This section looks for the strain along [001] under uniaxial stress at which the transverse strain of Fe (bcc) is −0.3 %, within 0.1 %. All runs use PET-OMat-S in UPET 0.3.1. Calculations can be carried out only at the following settings: -2.4, -1.2, +1.2 and +2.4 %.

At −2.4 %, the first run gives 0.7 %. So far the result is too high, and a crystal that is stretched in one direction usually shrinks across it. This points to +1.2 % as the next setting, which yields −0.4 %. This meets the target: at +1.2 % the result is −0.4 %, after two runs in total.